At what biaxial strain in its plane does the film height of GeBi2Te4 (single layer) reach 11.30 Å, within 0.02 Å? To be settled by r2SCAN+SOC calculations in the unnamed code. Possible settings for the runs: 0, +1, +2 and +4 % only.

The first calculation, at +2 %, comes out at 11.10 Å. That is below the target. With only one point the direction is unclear, so a second run at 0 %, giving 11.29 Å. This is close enough to 11.30 Å, so the search ends here, after two runs.